Density of Re3MoTe4S4 (R3m) as a function of biaxial strain in the (0001) plane

The task is to find the biaxial strain in the (0001) plane at which Re3MoTe4S4 (R3m) has a density of 8.071 g/cm³, within 0.030 g/cm³. The runs use PBE in GPAW 26.7.0. The calculations can be done at -3, -1.5, 0, +1.5 and +3 % and at no other setting.

Start at +1.5 %. Result: 7.982 g/cm³. Because stretching a crystal usually lowers its density and the current value is too low, the next setting to try is 0 %. This yields 8.126 g/cm³. No setting reaches 8.071 g/cm³ within the tolerance. The two neighbouring settings 0 % and +1.5 % give results on either side of it. Of these, 0 % is closer, with 8.126 g/cm³. Drawing a straight line between the results gives roughly +0.6 %.